# Selecting from crystals that contain potassium by their Young's moduli

Which of 8 crystals that contain potassium has a Young's modulus of 16.05 GPa, within 0.80 GPa? To find out, the Young's modulus is calculated with PET-OMAD-S in UPET 0.3.1 for one candidate at a time.

The table that follows lists the volume per atom of each candidate, taken from earlier calculations.

| candidate | structure | volume per atom (Å³) |
|---|---|---|
| KZn4As3 | P4/mmm | 21.107 |
| K4ZnAsP | R3m | 34.311 |
| K2HgO2 | I4/mmm | 20.966 |
| K4HCl3 | Pm-3m | 29.253 |
| KLiMgTe2 | I-4m2 | 29.941 |
| K2PtCl4 | P4/mmm | 28.503 |
| KLiAg6Se4 | Cm | 22.539 |
| K3Sb | P6_3/mmc | 41.665 |

Earlier results for crystals that contain potassium show that those with a larger volume per atom mostly have a lower Young's modulus. This trend guides the choice of candidates.

We begin with K2HgO2, which gives 38.09 GPa.

Above the target as it is, this result calls for a crystal with a larger volume per atom. The choice falls on K4ZnAsP, with 34.311 Å³, which gives 19.00 GPa.

Since the value exceeds the target, the search moves to K3Sb, whose volume per atom of 41.665 Å³ is larger. Its result is 16.50 GPa.

Since this falls within the tolerance, the search is complete and this crystal is the answer.